Using LDA in CP2K 2026.2, I calculate the formation energy of 11 crystals of three elements one by one until one comes to −3.185 eV/atom, within 0.100 eV/atom.

Below is the mean atomic mass of all candidates, known before the search.

```
candidate         structure  mean atomic mass (u)
Si3Ge3N8                 Cc                    30
MgTiO3                 Pnma                    24
MgPbAs2                P3m1                    95
Pb2SeS                 P3m1                   131
RbCdF3     cubic perovskite                    51
KZnSb                P6_3mc                    75
Al5GaAs6               Pmm2                    55
ZrTiO4                 C2/m                    34
Ga2TeSe2                R3m                    85
ZnSnN2                 R-3m                    53
Cd4Se3S                  Cm                    90
```

Earlier results for crystals of three elements show that those with a higher mean atomic mass mostly have a higher formation energy. I use this to choose the next candidate. I start with Ga2TeSe2. The calculation gives −0.347 eV/atom. Since the value is too high, I move to MgTiO3, whose mean atomic mass is lower at 24 u. The result is −3.189 eV/atom. This is the crystal I was after, which ends the search.